This entry seeks the strain along the line at right angles to a shortest lattice vector under uniaxial stress at which GaIn3Se4 (single layer) has a film height of 5.339 Å. A deviation of 0.005 Å is accepted. The runs use PBE in GPAW 26.7.0. Only the settings 0, +1.2, +2.4 and +4.8 % are available for runs.

At +4.8 % the result is 5.266 Å. The first setting tried was the outermost one available. The value it produced was too low. Only one direction is left open. The next run uses +2.4 % and returns 5.313 Å.

The last two runs define a straight line. It meets the target at about +1.1 %. At +1.2 %, the nearest setting, the value is 5.336 Å. This lies within the tolerance, and the search ends.

All runs described above appear in the following table. They are given in the order of execution.

```json
[
  {"strain (%)": 4.8, "height (Å)": 5.266},
  {"strain (%)": 2.4, "height (Å)": 5.313},
  {"strain (%)": 1.2, "height (Å)": 5.336}
]
```